# Identification of a crystal with a target band gap among crystals that contain magnesium

Which of the 15 crystals that contain magnesium has a band gap of 1.379 eV? A result within 0.200 eV is accepted, and the band gap is obtained for each candidate separately from PBE calculations in CP2K. Below, each candidate is listed together with its known mean atomic mass.

| candidate | structure | mean atomic mass (u) |
|---|---|---|
| Mg4SiGe | P4/mmm | 32.99 |
| MgAl3B8 | Pmmm | 15.98 |
| CaMgSO | Pmmm | 28.11 |
| Ca2MgF6 | P-3m1 | 24.27 |
| MgPtSb | half-Heusler | 113.72 |
| Mg6TeSe5 | P3m1 | 55.69 |
| MgRu6As2P2 | Amm2 | 76.59 |
| MgHgTeSe | P4/mmm | 107.87 |
| MgH4Cl2O2 | C2/m | 14.58 |
| MgPtAs2 | R3m | 92.31 |
| MgCu5S6 | Cm | 44.53 |
| MgHf | WC type | 101.40 |
| MgSnO2 | Pm | 43.75 |
| Mg4ZnO5 | I4/mmm | 24.26 |
| MgSiO3 | P2_1/c | 20.08 |

The selection is guided by earlier results for crystals that contain magnesium, in which a higher mean atomic mass mostly accompanies a smaller band gap. The search is begun with MgPtAs2, for which 0.000 eV is obtained. Since the result falls short of the target, the next candidate should have a lower mean atomic mass. MgRu6As2P2 is chosen (76.59 u), and 0.000 eV is obtained. The value lies below the target. A candidate with a lower mean atomic mass is therefore needed, and Mg6TeSe5, with 55.69 u, is calculated, giving 1.385 eV. This result is within the tolerance of the target, so the search among the crystals is complete.